The search covers 8 crystals that contain scandium, with a density of 8.0 g/cm³, within 0.2 g/cm³, as the aim. One candidate at a time is calculated with PBE in VASP. The table gives the known mean atomic mass of each candidate.

```
candidate          mean atomic mass (u)
Sc2AgAu3 (P6/mmm)                131.45
ScGa2As3 (Cmc2_1)                 68.19
Sc3S (P6_3/mmc)                   41.73
MgSc2C2 (P-6m2)                   27.65
ScWF (P-6m2)                      82.60
Sc2Re (P6/mmm)                    92.04
ScSiS4 (P6/mmm)                   33.55
ScTeI4 (P-6m2)                   113.36
```

The choice is guided by earlier results for crystals that contain scandium, in which the density is mostly higher where the mean atomic mass is higher.

The search starts with MgSc2C2, which gives 3.3 g/cm³. Since the result is too low, ScWF is taken next, with its higher mean atomic mass of 82.60 u. It gives 8.1 g/cm³. The crystal sought is thus found, its value meeting the target of 8.0 g/cm³ within the tolerance.